**A target formation energy among crystals of space group I4mm**

Which of 12 crystals of space group I4mm reaches a formation energy of −1.522 eV/atom, within 0.100 eV/atom? We answer by computing candidates in turn with PBEsol in the unnamed plane-wave code. Previous calculations provide the mean nearest-neighbour distance for all candidates. The table below collects them.

```
candidate       mean nearest-neighbour distance (Å)
TiTaVC3                                       2.087
KNaFeF4                                       2.118
YSc3InN5                                      2.232
Sr3ZrRuO7                                     2.135
NbMo2CN2                                      2.083
BaMg3Nb2Al2O12                                1.936
BaSrIrO4                                      2.149
Mg2ZrTiO6                                     1.915
SrAuGe3                                       2.721
NiCuSn                                        2.590
LuVCd                                         2.938
Sr2Mn2ZnPb3                                   2.902
```

In earlier results for crystals of space group I4mm, a larger mean nearest-neighbour distance usually accompanies a higher formation energy. Candidates are chosen with this in mind.

The first candidate is Sr2Mn2ZnPb3. Its formation energy comes out as 0.080 eV/atom.

This exceeds the target. The next candidate has a smaller mean nearest-neighbour distance. We choose YSc3InN5, with 2.232 Å, which yields −1.506 eV/atom.

The search is complete after two runs, as this crystal meets the target within the tolerance.